**Density of Sn (I4_1/amd) as a function of pressure**

The target is a density of 7.567 g/cm³ for Sn (I4_1/amd), within 0.030 g/cm³. I varied the pressure and calculated each setting with PBEsol in GPAW 26.7.0. The runs are limited to 0, 1.5, 3 and 4.5 GPa.

I started at 0 GPa. That gives 7.387 g/cm³.

Right now the value is too low. Since pressure raises the density, I moved to 1.5 GPa. The value there is 7.571 g/cm³. That is close enough to the target of 7.567 g/cm³, and I stopped there.